**Searching crystals of space group R3m that contain oxygen for a target maximum zone-centre phonon frequency without LO shift**

We search 12 crystals of space group R3m that contain oxygen for a maximum zone-centre phonon frequency without LO shift of 591.0 cm⁻¹ within 8.0 cm⁻¹, calculating each candidate separately with LDA in SIESTA. The table below shows the volume per atom of each candidate, as found in earlier calculations.

| candidate | volume per atom (Å³) |
|---|---|
| InGaZnO4 | 11.4 |
| AlInO3 | 10.7 |
| ZnSn3O4 | 16.2 |
| AlCuO2 | 10.6 |
| MgZnO2 | 11.5 |
| WO2 | 10.9 |
| ZnHgO2 | 13.6 |
| ScZnGaO4 | 11.0 |
| BaPbO3 | 15.7 |
| MoO2 | 10.7 |
| BaTiO3 | 12.4 |
| ZnSnO3 | 11.6 |

The search draws on a trend from earlier results: crystals of space group R3m that contain oxygen with a larger volume per atom mostly have a lower maximum zone-centre phonon frequency without LO shift.

AlCuO2 comes first and gives a maximum zone-centre phonon frequency without LO shift of 773.0 cm⁻¹. To bring the value down, the next candidate is BaPbO3, with a larger volume per atom of 15.7 Å³. It gives 598.7 cm⁻¹. With this result inside the tolerance, the search is complete.